## Screening of crystals that contain hafnium by minimum direct gap

To identify which of 8 crystals that contain hafnium had a minimum direct gap of 2.40 eV within 0.20 eV, the candidates were calculated individually with evGW@r2SCAN in VASP. Structural relaxation had been carried out separately, with r2SCAN, prior to these calculations.

The table below gives the known mean atomic mass of each candidate.

| candidate | structure | mean atomic mass (u) |
|---|---|---|
| Ba2HfTiO6 | P4mm | 59.70 |
| Hf3SnO8 | P2 | 65.18 |
| Hf3GeO8 | Pmmm | 61.34 |
| HfO2 | P2_1/c | 70.16 |
| HfSnPb2O6 | P4/mmm | 80.76 |
| Hf3SnS8 | P2 | 75.89 |
| HfZnO3 | R-3 | 58.37 |
| HfSnS4 | P-4m2 | 70.91 |

For crystals that contain hafnium, previous results indicated that the mean atomic mass and the minimum direct gap mostly moved in opposite directions, those with a higher mean atomic mass having a smaller minimum direct gap. This informed the selection.

For HfZnO3, the first candidate, the calculated minimum direct gap was 6.68 eV.

As the value exceeded the target, the next candidate was Hf3SnS8, whose mean atomic mass was higher at 75.89 u. The result was 1.58 eV.

By a linear estimate from the two latest results, the target corresponds to a mean atomic mass of about 73.07 u. The closest remaining candidate, HfSnS4 at 70.91 u, yielded 2.41 eV.

The crystal was therefore the one sought, and the search concluded.